The task is to find, among 12 crystals of space group Pmm2, one with a mean nearest-neighbour distance of 2.465 Å ± 0.020 Å. Candidates are calculated one by one with r2SCAN in VASP.

For all candidates the mean atomic mass is known in advance.

```json
[
  {"candidate": "KGaSO", "mean atomic mass (u)": 39.22},
  {"candidate": "NbPt2Mo", "mean atomic mass (u)": 144.75},
  {"candidate": "AlGa2InSb4", "mean atomic mass (u)": 96.04},
  {"candidate": "MgGeSeC", "mean atomic mass (u)": 46.98},
  {"candidate": "CuRu3", "mean atomic mass (u)": 91.69},
  {"candidate": "Fe2Ni3Pd2Pt", "mean atomic mass (u)": 86.96},
  {"candidate": "Mg2ScCuS4", "mean atomic mass (u)": 35.67},
  {"candidate": "SiSnC2", "mean atomic mass (u)": 42.70},
  {"candidate": "ZnIn2SnP4", "mean atomic mass (u)": 67.20},
  {"candidate": "Zr2HfAlN4", "mean atomic mass (u)": 55.49},
  {"candidate": "MgSnSeC", "mean atomic mass (u)": 58.50},
  {"candidate": "TaWSiGe", "mean atomic mass (u)": 116.38}
]
```

The candidates are crystals of space group Pmm2. In earlier results for such crystals, a higher mean atomic mass mostly went with a larger mean nearest-neighbour distance. This rule guides the search.

The first candidate is Fe2Ni3Pd2Pt. Its mean nearest-neighbour distance comes out at 2.570 Å. The value is too high. So the next pick is ZnIn2SnP4, whose mean atomic mass is lower, at 67.20 u. It gives 2.460 Å. Its value meets the target of 2.465 Å. This is the crystal that was looked for.